The mean nearest-neighbour distance of ZrHf2S6 (single layer) depends on the biaxial strain in its plane. Runs with PET-OMat-S in UPET 0.3.1 are used to find where it comes to 2.5466 Å, within 0.0010 Å. Runs can only be done at -2, -1, 0, +1 and +2 %. Nothing in between is available.

The search begins at 0 %, with a result of 2.5537 Å. So far the result is too high. It is known that stretching a crystal usually moves its atoms apart. This points to -1 % as the next setting, and it gives 2.5464 Å. That is close enough to the target of 2.5466 Å, so the search stops here after two runs. For exactly 2.5466 Å, interpolation between the runs suggests about -0.97 %.